### VMoC (P3m1): matching a target volume per atom through the biaxial strain in the (11-20) plane

For VMoC (P3m1), we looked for the biaxial strain in the (11-20) plane at which the volume per atom was 11.59 Å³, give or take 0.02 Å³. We ran PBE in VASP 6.6.1 at one setting after another. We could only run calculations at -1, -0.5, 0, +0.5 and +1 %, so we limited the search to these settings.

At 0 %, the first calculation gave 11.76 Å³. At this point the value was too high. We knew that stretching a crystal usually gives it more volume, so we chose -0.5 % as the next setting, on the side that this pointed to. It gave 11.68 Å³. Using a linear estimate from the last two runs, we expected the target at about -1.06 %. The run at -1 %, the nearest available setting, gave 11.59 Å³. This met the target of 11.59 Å³ within the tolerance, so we stopped.